## Finding the right biaxial strain in the (001) plane for a chosen birefringence in C (diamond)

The aim here is to find the biaxial strain in the (001) plane at which C (diamond) has a birefringence of -0.09, give or take 0.01, using calculations with r2SCAN+D3(BJ)-ATM in the unnamed plane-wave code. The choice is limited, as the calculations can be carried out only at -1.5, 0, +1.5 and +3 %.

The first run, at +1.5 %, gives -0.04.

This is above the target, but one run alone cannot say in which direction to move. A second run at +3 % gives -0.09. This falls within the tolerance of the target, and the search ends after two runs.